**A target maximum atomic spin moment: choosing among crystals of space group P2/m**

We look for a maximum atomic spin moment of 2.82 μB, within 0.10 μB, among 8 crystals of space group P2/m, calculating one candidate at a time with PBE in CP2K. The structures used here come from an earlier relaxation with rev-vdW-DF2, a different method.

Earlier calculations give the density of states near the Fermi level of each candidate:

| candidate | DOS within 0.2 eV of the Fermi level (states/eV per atom) |
|---|---|
| NbFeTe2Se2 | 0.76 |
| CrPtS4 | 0.43 |
| CrPtTe4 | 0.37 |
| NbCrSe4 | 0.39 |
| NbFeSe2S2 | 0.63 |
| NbCrTe4 | 0.90 |
| NbCrSe2S2 | 0.35 |
| HfVTe4 | 0.50 |

In earlier results for crystals of space group P2/m, the maximum atomic spin moment mostly falls as the density of states near the Fermi level rises, so a higher density of states near the Fermi level points to a smaller maximum atomic spin moment. This guides our choice.

First comes NbFeSe2S2: 0.00 μB.

Too low. We pick a crystal with a lower density of states near the Fermi level, NbCrSe2S2 (0.35 states/eV per atom), and get 2.86 μB.

This is the crystal we were looking for.